I searched 14 crystals that contain tin for a band gap of 2.446 eV, allowing 0.100 eV either way, calculating one candidate at a time with AM05 in Quantum ESPRESSO. All structures come from an earlier relaxation with PBEsol, and I used them as they were. I already had the mean atomic mass of each candidate. The list follows.

| candidate | mean atomic mass (u) |
|---|---|
| SnS2 (I-42d) | 60.94 |
| Ba2TiSnO6 (P4/mmm) | 53.72 |
| Si2GeSnO8 (Immm) | 31.29 |
| Sr2TiSnO6 (P4/mmm) | 43.78 |
| Sn4Te3S5 (Cm) | 84.83 |
| SnPbO3 (P4mm) | 74.78 |
| BaAl2SnO6 (R32) | 40.60 |
| SnO2 (rutile) | 50.24 |
| TiGeSn2O8 (R3m) | 40.49 |
| Mg2SiSnN4 (I-4) | 31.43 |
| Co2Pt2SiSn3 (Pm) | 111.53 |
| Cd3SnO (Pm-3m) | 94.39 |
| SnPb4Te4Se (R3m) | 153.69 |
| HfSnO4 (Cmmm) | 60.20 |

For crystals that contain tin, the earlier data suggest a pattern: the mean atomic mass and the band gap mostly move in opposite directions. So when I needed a smaller band gap, I looked at candidates with a higher mean atomic mass.

I calculated Co2Pt2SiSn3 first. The result was 0.000 eV.

The result was below the target, so the next run was Si2GeSnO8, with its lower mean atomic mass of 31.29 u. It gave 2.415 eV.

The value is close enough to 2.446 eV, so this crystal is the one I wanted, found after two runs.